Pressure of K2S (antifluorite) as a function of volume per atom

The question addressed here is at which volume per atom the pressure of K2S (antifluorite) comes to 0.0 GPa, allowing a deviation of 0.1 GPa. Calculations with revPBE, run in the unnamed plane-wave code, are used to answer it. The settings available for runs are 33.646, 35.091, 35.822, 36.553, 37.284 and 38.015 Å³, and each run uses exactly one of them.

At 35.822 Å³, the starting point, the calculation yields 0.3 GPa.

The value so far was too high, and since a smaller volume means a higher pressure, the search moved to 37.284 Å³, which gave -0.3 GPa.

Drawing a straight line through the two most recent results puts the target at about 36.55 Å³. The closest setting that can be used is 36.553 Å³, which gives 0.0 GPa.

The result falls within the tolerance around the target 0.0 GPa, which ended the search after three runs.